Using the unnamed code and PBEsol, a series of runs was performed on Ta5Nb (P2/m) to locate the strain along [001] under uniaxial stress at which its volume per atom equals 17.65 Å³ within 0.01 Å³. Results can be obtained at -2.4, -1.2, 0, +1.2 and +2.4 %, but not at intermediate or further settings.

The value obtained at −2.4 %, the starting point, is 17.53 Å³.

So far the value is too low. It is known that stretching a crystal usually gives it more volume. The search therefore continues with 0 %, and the result is 17.65 Å³. The tolerance is satisfied with this run, which concludes the search after two runs.